Our task is to find, among 8 crystals that contain sulfur, a crystal with a maximum zone-centre phonon frequency without LO shift of 393.9 cm⁻¹, within 8.0 cm⁻¹. Each candidate is calculated in turn with PET-MAD-S 1.6, using UPET.

The table below lists the mean atomic mass of every candidate, which is known in advance.

| candidate | mean atomic mass (u) |
|---|---|
| BaSrCu2S2F2 (P4mm) | 56.77 |
| Sc4Cu4Se7S (Imm2) | 63.68 |
| Cd2HgSeS2 (Imm2) | 94.75 |
| Pb7Se5S2 (Immm) | 136.38 |
| Cu6TeSeS4 (P3m1) | 59.67 |
| Hg8Te4Se3S (C2/m) | 149.01 |
| GaInS3 (R32) | 56.14 |
| Be4SnSe4S (Imm2) | 50.27 |

Since earlier results for crystals that contain sulfur mostly pair a higher mean atomic mass with a lower maximum zone-centre phonon frequency without LO shift, we can use the mean atomic mass to steer the search among these candidates. For the first candidate, Cd2HgSeS2, the maximum zone-centre phonon frequency without LO shift comes to 273.8 cm⁻¹. As the last result is too low, we pick GaInS3, whose mean atomic mass of 56.14 u is lower, and find 361.0 cm⁻¹. By a linear estimate from the last two results, the target should lie at a mean atomic mass of about 41.57 u. The candidate left that comes nearest is Be4SnSe4S, with 50.27 u, and its result is 590.2 cm⁻¹. So the search comes to an end without finding the crystal. If the guiding rule holds, its mean atomic mass ought to lie between 50.27 u and 56.14 u, and the results gathered so far agree with that, but no candidate we have not yet tried has a mean atomic mass in this range. The closest value we obtained was 361.0 cm⁻¹, for GaInS3.